Here's the question. At what biaxial strain in the (001) plane does the minimum direct gap of SrTiO3 (I4/mcm) reach 2.11 eV, within 0.02 eV? We answer it with LDA calculations in SIESTA. Runs are possible at -3, -2, -1 and 0 %. That's the full list.

The first run is at 0 %, and it gives 1.90 eV.
The first run used the extreme setting. Its value came out too low. That leaves one direction. We try -1 % and get 2.00 eV.
A linear estimate from the last two runs says about -2.1 %. Closest available is -2 %. It gives 2.10 eV.
This one is within the tolerance. So we are finished. It took three runs.